### Effective electron mass among crystals that contain scandium

The candidates are 12 crystals that contain scandium. The goal is an effective electron mass of 0.133 mₑ, within 0.030 mₑ. We calculate the effective electron mass of one candidate after another, with PBEsol in SIESTA. All structures had been relaxed with PBE first. That is a different method from the one used here.

Each candidate has a known band gap from earlier calculations. See the table.

| candidate | band gap (eV) |
|---|---|
| Sc4Ga3BN8 (Pm) | 1.99 |
| ScAl2BAs4 (P3m1) | 0.31 |
| ScIn3O6 (P-3m1) | 1.04 |
| ScAlGa2Se6 (R3) | 0.66 |
| ScAl2BiO6 (R3) | 2.64 |
| La3ScAl2O9 (P4/mmm) | 2.89 |
| CaSc2S4 (spinel) | 1.87 |
| ScAl5N6 (R3) | 3.78 |
| LuY2ScO6 (R3) | 4.40 |
| LuScSi2O7 (C2) | 4.53 |
| YScInN3 (Imm2) | 1.08 |
| ScAlGa2N4 (Pm) | 2.59 |

Earlier results for crystals that contain scandium show that a larger band gap mostly goes with a larger effective electron mass. We use this to choose. The calculation for LuY2ScO6 comes first. It gives an effective electron mass of 0.605 mₑ. The value is too high. A smaller band gap should help, so we try La3ScAl2O9 (2.89 eV). It gives 0.570 mₑ. This is too high, so we need a smaller band gap. CaSc2S4 has 1.87 eV. Its result is 0.612 mₑ. The result for CaSc2S4 moved away from the target. This goes against the rule of thumb. So the band gap is not all that counts. The search goes on. Since the result is too high, ScAl2BAs4 follows, its band gap being smaller at 0.31 eV. It gives 0.150 mₑ. The search ends with ScAl2BAs4. Its value of 0.150 mₑ meets the target.